# Search among crystals that contain nitrogen for a crystal with a specified minimum direct gap

We searched 9 crystals that contain nitrogen for a crystal whose minimum direct gap equals 2.37 eV to within 0.07 eV, calculating one candidate at a time with mBJ in VASP 6.6.1. Structural relaxation had been carried out beforehand with PBEsol, and those structures were used without change.

Known values of the mean atomic mass for all candidates were as follows.

```
candidate  structure  mean atomic mass (u)
YScGaN3         P3m1                  40.9
ScNO4            I-4                  20.5
Al2InN3        I-4m2                  35.1
Al4GaInN6       P3m1                  31.4
ZnSiN2          R-3m                  30.4
ScInN2          C2/m                  46.9
ScGaN2          P3m1                  35.7
Hf2GeN4           Pm                  69.4
Ge2SiN4          R3m                  32.8
```

Earlier results for crystals that contain nitrogen had shown a tendency for those with a higher mean atomic mass to have a smaller minimum direct gap, and the search made use of this. The initial candidate, YScGaN3, gave a minimum direct gap of 2.66 eV. As the last result was too high, the search moved to a higher mean atomic mass and took ScInN2 (46.9 u), giving 2.41 eV. This crystal was therefore the one sought, and the search ended.